## Searching crystals that contain mercury for a chosen band gap

Among 11 crystals that contain mercury, we looked for one with a band gap of 0.830 eV, allowing 0.040 eV, and evaluated the candidates one by one with PBE+D3(BJ) in SIESTA 5.4.2. The volume per atom of every candidate is available from earlier calculations and is collected here.

```
candidate           volume per atom (Å³)
SrLa4HgSe8 (I-4)                  26.596
HgH4C4N2Cl2 (C2/m)                13.297
Zn2BeHgTe4 (C2)                   28.861
Hg2TeSe (P-4m2)                   32.301
Hg6Te4SeS (C222)                  32.644
Hg6Si2O7 (C2/m)                   16.494
MgHgTeSe (Pmm2)                   30.958
CsHgSb (P6_3/mmc)                 38.618
CdHgTeSe (P3m1)                   32.211
Hg5PbS6 (Pm)                      26.554
Mg3HgO4 (Cmmm)                    10.884
```

Earlier results for crystals that contain mercury show that those with a larger volume per atom mostly have a smaller band gap, which guides the choice among these candidates.

We started with HgH4C4N2Cl2, which gives 2.316 eV. This is too high, so we turned to a crystal with a larger volume per atom: Hg2TeSe, whose volume per atom is 32.301 Å³, gives 0.000 eV. A straight line through the last two results puts the target at a volume per atom of about 25.490 Å³. Of the remaining candidates, Hg5PbS6 (26.554 Å³) comes nearest, and it gives 0.796 eV. With this the target of 0.830 eV is met within the tolerance, and this crystal is the answer.